**ZnO (zinc blende): adjusting pressure to reach a set density**

This search aimed to find the pressure that brings the density of ZnO (zinc blende) to 5.836 g/cm³, within 0.020 g/cm³. All runs used PBEsol in GPAW 26.7.0. Calculations could be set up at 0, 3, 6, 9 and 12 GPa and at no other settings.

The search began at 0 GPa. The result was 5.734 g/cm³. Because pressure raises the density and the last result was too low, the next setting followed directly: 3 GPa. Its run gave 5.848 g/cm³. This was within the tolerance, so the search ended after two runs. Interpolating between the runs put the exact value of 5.836 g/cm³ at about 2.68 GPa.